# How to screen crystals that contain sulfur for a target maximum zone-centre phonon frequency without LO shift

Using SevenNet-0 in SevenNet 0.13.0, we will calculate the maximum zone-centre phonon frequency without LO shift of 10 crystals that contain sulfur one by one until we find one at 516.03 cm⁻¹, allowing a deviation of 10.00 cm⁻¹. From earlier calculations we already know the volume per atom of each candidate. The table lists them.

| candidate | volume per atom (Å³) |
|---|---|
| Mg4Te2SeS (C2/m) | 23.1 |
| GaTlTeS (Fmmm) | 28.3 |
| Cd2Pb8Te5S5 (Cm) | 30.7 |
| Mg3TeS2 (P3m1) | 26.5 |
| InBiSO2 (I4mm) | 16.7 |
| MgZnCd2S4 (Pmmm) | 19.2 |
| CdSnS2 (P4/mmm) | 22.9 |
| Mg2Zn3Se2S3 (R3m) | 22.7 |
| SnPbSO2 (I4mm) | 16.8 |
| Pb6SeS5 (P2/m) | 27.6 |

Here a trend helps: among crystals that contain sulfur, a larger volume per atom mostly goes with a lower maximum zone-centre phonon frequency without LO shift, according to earlier results. This guides which candidate to try next.

1. We begin with CdSnS2. Its calculated maximum zone-centre phonon frequency without LO shift is 113.28 cm⁻¹.
2. This is too low, so a crystal with a smaller volume per atom is taken next: InBiSO2, with 16.7 Å³. It gives 517.36 cm⁻¹.

That value is close enough to the target of 516.03 cm⁻¹, and this crystal is the one the search was after. It took two runs.